The target is a density of 7.0 g/cm³, with a tolerance of 0.2 g/cm³, among 12 crystals that contain selenium. Each candidate is calculated in turn with PBE in the unnamed code. Below, each candidate is shown with its mean atomic mass, which is available in advance.

\begin{tabular}{lrr}
\hline
candidate & structure & mean atomic mass (u) \\
\hline
ScInTeSe & P4/mmm & 91.6 \\
Sb2Se3 & Pm-3m & 96.1 \\
Sc5SbSe2 & I4/mcm & 63.1 \\
GaSe3 & Fm-3m & 76.7 \\
Sn3Se & Fm-3m & 108.8 \\
Si3SnSe4 & Pm-3m & 64.9 \\
Ga3InSe2 & P4mm & 80.3 \\
Si4Se3 & I4mm & 49.9 \\
SbSe & R-3m & 100.4 \\
Ru2Se & P6/mmm & 93.7 \\
Ga2SeS3 & P4/mmm & 52.4 \\
PtSe2 & P4/nmm & 117.7 \\
\hline
\end{tabular}

Within crystals that contain selenium, earlier results point to a higher density for those with a higher mean atomic mass, in most cases. This serves as a guide in the search.

The first candidate is Ga3InSe2, and its density comes out as 4.5 g/cm³. That is too low, so a crystal with a higher mean atomic mass comes next: Sn3Se, with 108.8 u. It gives 7.0 g/cm³. With this result, the search has found its crystal.